For AlN (rock salt), we look for the biaxial strain in the (111) plane that brings the birefringence to 0.002, to within 0.003, using PBEsol calculations in VASP. Runs can be done only at -2, -1, 0, +1 and +2 %, and at no other settings.

The search opens with a run at +1 %. The result is -0.016. The result falls short of the target. To see which way to go, a second run at 0 % follows, giving 0.000. This result is within tolerance, and the search is done.